The question is which biaxial strain in the (0001) plane gives NiSe2 (CdI2 type) a density of 6.58 g/cm³, within 0.01 g/cm³. It was answered by calculations with vdW-DF-cx in SIESTA. Calculations are available only at the following settings: -2.4, -1.2, 0, +1.2 and +2.4 %.

A first calculation at −1.2 % yields 6.65 g/cm³.

The value so far is too high. Since stretching a crystal usually lowers its density, the next setting to try is 0 %, which gives 6.58 g/cm³. The search is finished: the result lies within the tolerance, reached in two runs.